Aim: find which of 11 crystals of space group P4/nmm reaches a maximum zone-centre phonon frequency without LO shift of 491.74 cm⁻¹, give or take 30.00 cm⁻¹. Method SevenNet-0, program SevenNet, one crystal at a time.

Table of bulk modulus for the candidates, taken from earlier calculations:

```
candidate,bulk modulus (GPa)
ThSbS,87.17
ThSbTe,63.93
CoPdGe,162.94
NbWC,272.98
PrAl2Ag2,71.92
InAuBi,48.71
ZrMoN2,240.65
BaSrHfTiO6,162.50
ZrCoBC,227.99
CaTiBePb2,57.45
ThSbSe,72.18
```

My choice follows earlier results for crystals of space group P4/nmm, in which a higher bulk modulus mostly came with a higher maximum zone-centre phonon frequency without LO shift.

The first crystal I calculate is ThSbSe, with a maximum zone-centre phonon frequency without LO shift of 134.86 cm⁻¹. Since the value is too low, I pick CoPdGe, whose bulk modulus is higher at 162.94 GPa. Result: 266.58 cm⁻¹. Too low, so next a crystal with a higher bulk modulus: ZrMoN2, at 240.65 GPa. It gives 479.39 cm⁻¹. That is the one. I stop here.